Search over biaxial strain in the (001) plane for a target strain normal to the plane in TiO2 (P4_2/mnm)

For TiO2 (P4_2/mnm), runs with Buckingham in LAMMPS search for the biaxial strain in the (001) plane that brings the strain normal to the plane to 0.3 %, within 0.1 %. At settings other than -1, -0.5, +0.5 and +1 %, no runs can be done.

A first calculation at +1 % returns −0.6 %.

It is known that a crystal that is stretched in a plane usually gets thinner across it. With the current value too low, that points to −0.5 %, and the run there gives 0.3 %. The target of 0.3 % is met within the tolerance, and the search is complete after two runs.